# Searching crystals that contain aluminium for a chosen formation energy

A formation energy of −0.615 eV/atom, within 0.020 eV/atom, is wanted from one of 12 crystals that contain aluminium. Calculations with PBE in VASP test the candidates one after another. The volume per atom of every candidate is known from earlier calculations. The table lists them.

| candidate | volume per atom (Å³) |
|---|---|
| CaAl2Si2 (P-3m1) | 21.2 |
| Al3GaIn2Sb6 (C2) | 32.1 |
| AlIn3Sb4 (R3m) | 34.9 |
| GaAl3As4 (R3m) | 23.6 |
| Al2Ga2Ni7 (P-6m2) | 12.5 |
| Ti6Al16Ni7 (Fm-3m) | 14.2 |
| AlGaCu2O4 (P-3m1) | 10.8 |
| Al3GaSb2P2 (P-4m2) | 25.1 |
| Al2Pd (antifluorite) | 17.5 |
| TmAl8Ni4 (I4/mmm) | 14.3 |
| TiNbAl6 (C2/m) | 16.0 |
| TiNb2Al8 (C2/m) | 16.2 |

In crystals that contain aluminium, a larger volume per atom tends to come with a higher formation energy. Earlier results show this, and it steers the next pick.

AlIn3Sb4 is tried first. Its formation energy is −0.118 eV/atom.

This lies above the target. We move to a smaller volume per atom and pick Al3GaSb2P2 (25.1 Å³). It gives −0.326 eV/atom.

A straight line through the last two results puts the target at a volume per atom of about 11.5 Å³. The closest remaining candidate is AlGaCu2O4, at 10.8 Å³. It gives −1.689 eV/atom.

The last two results, joined by a straight line, point to a volume per atom of about 22.1 Å³. Nearest among the remaining crystals is CaAl2Si2, with 21.2 Å³. Its result is −0.303 eV/atom.

With a straight line through the last two results, we expect the target near a volume per atom of 18.9 Å³. We take Al2Pd (17.5 Å³) and get −0.611 eV/atom.

So this crystal is the one. The search took five runs.